Searching crystals that contain aluminium for a target formation energy

Which of these 9 crystals that contain aluminium has a formation energy of -0.734 eV/atom, to within 0.100 eV/atom? We find out by calculating candidates one after another with PBEsol in VASP 6.6.1. The mean atomic mass of each candidate is already known and is listed below.

| candidate | mean atomic mass (u) |
|---|---|
| MgAlIn3CdO8 (R3m) | 45.44 |
| Ti2AlPt (I4/mmm) | 79.45 |
| AlBO3 (R-3c) | 17.16 |
| TiMn6Al3As3 (P-6m2) | 52.55 |
| Al6Co2NiRu3 (P-3m1) | 53.47 |
| La2YAlO6 (R-3) | 48.97 |
| AlIn3SbAs3 (P3m1) | 89.75 |
| AlInSbN (R3m) | 69.39 |
| LiAlGe (half-Heusler) | 35.52 |

For crystals that contain aluminium, earlier results point to a trend: the mean atomic mass and the formation energy mostly rise together. So a higher mean atomic mass suggests a higher formation energy, and we pick accordingly.

1. First up is MgAlIn3CdO8, with a formation energy of -1.973 eV/atom.
2. Too low. Next is AlInSbN, whose mean atomic mass is higher at 69.39 u, and it gives -0.006 eV/atom.
3. A straight line through the last two results puts the target at a mean atomic mass of about 60.53 u. Of the crystals left, Al6Co2NiRu3 comes nearest, at 53.47 u, and it gives -0.672 eV/atom.

So this is the one, and the search ends here.